To locate the biaxial strain in the (001) plane at which AlGaIn2O6 (Cm) attains a volume per atom of 12.626 Å³ within 0.020 Å³, we performed SevenNet-0 calculations in SevenNet 0.13.0 at several settings. Within the present set of calculations, the setting can take only the values 0, +1, +2 and +3 %, and values in between are not accessible.

We begin at 0 %, where the calculation yields 12.331 Å³.

As the current result is too low and stretching a crystal usually gives it more volume, the search continues on the side this indicates, with +1 %. That run gives 12.488 Å³.

Drawing a straight line through the two most recent results, we estimate that the target is reached near +1.9 %. We therefore run at +2 %, the closest available setting, and obtain 12.630 Å³.

The target of 12.626 Å³ is thus met within the tolerance, which concludes the search.

The runs described above are listed in the table below in the order in which they were carried out.

<table>
<tr><th>strain (%)</th><th>volume per atom (Å³)</th></tr>
<tr><td>0</td><td>12.331</td></tr>
<tr><td>1</td><td>12.488</td></tr>
<tr><td>2</td><td>12.630</td></tr>
</table>